**Finding the pressure that gives H4SeCN2 (Pmc2_1) a wanted band gap**

The question is which pressure gives H4SeCN2 (Pmc2_1) a band gap of 3.64 eV, allowing a deviation of 0.02 eV. I answer it with VASP, at the TASK level. Before these calculations I relaxed the crystal structures with a different method, HSE06+D3. I can only run calculations at the following settings: 0, 1, 2 and 3 GPa.

The run at 0 GPa comes first and gives 4.00 eV.

The first run used a setting at one end of the available range, and its result was too high. Only the settings on one side of it are left, so I run 1 GPa next. It gives 3.85 eV.

A linear estimate from the last two runs puts the target near 2.4 GPa. I run at 2 GPa, the closest available setting, and get 3.75 eV.

From the last two runs, a straight line points to about 3.1 GPa. At 3 GPa, the nearest available setting, the result is 3.64 eV.

This is within the tolerance, so I stop here.

For reference, here are all the runs described so far, in the order they were made.

| pressure (GPa) | band gap (eV) |
|---|---|
| 0 | 4.00 |
| 1 | 3.85 |
| 2 | 3.75 |
| 3 | 3.64 |